The question is which pressure brings the volume per atom of Hf2TiO6 (I4/mmm) to 10.10 Å³, within 0.02 Å³. Calculations with PBEsol in VASP answer it. Runs are possible only at 0, 4, 8 and 12 GPa.

The search starts at 4 GPa. The result is 9.96 Å³.

So far the result is too low. Since pressure lowers the volume per atom, the next setting is 0 GPa. It gave 10.10 Å³. The result lies within the tolerance. No further runs are needed.